The task is to identify which of 13 crystals of space group C2/m has a formation energy of -1.94 eV/atom, within 0.09 eV/atom. The formation energy is calculated for one candidate at a time with r2SCAN in GPAW 26.7.0.

The mean atomic mass of each candidate is already known and is listed below.

| candidate | mean atomic mass (u) |
|---|---|
| Hf8C3N3 | 107.6 |
| TiSn3Te4S4 | 86.9 |
| TaMoC2 | 75.2 |
| Ba3Ge2Pb7 | 167.3 |
| Mg2Ge3O8 | 30.3 |
| HfTiPt2S8 | 72.7 |
| Au2As3 | 123.7 |
| ScInCu2O4 | 43.9 |
| RbSb2 | 109.7 |
| CaNb2O6 | 35.8 |
| Na3TiCo2O6 | 27.6 |
| SiGe4 | 63.7 |
| TaNO | 70.3 |

For crystals of space group C2/m, earlier results indicate that the formation energy is mostly higher where the mean atomic mass is higher. This trend is used to select the next candidate.

A first calculation, for HfTiPt2S8, gives -0.98 eV/atom.

The result lies above the target, so CaNb2O6 is taken next because of its lower mean atomic mass of 35.8 u. It gives -3.15 eV/atom.

The linear estimate based on the last two results corresponds to a mean atomic mass of approximately 56.4 u. The next candidate is therefore SiGe4, with 63.7 u, which gives 0.01 eV/atom.

Using a linear estimate from the last two results, the target corresponds to a mean atomic mass of about 46.5 u. ScInCu2O4 is closest with 43.9 u, and its calculation yields -1.93 eV/atom.

This is the crystal that was sought, and the search ends.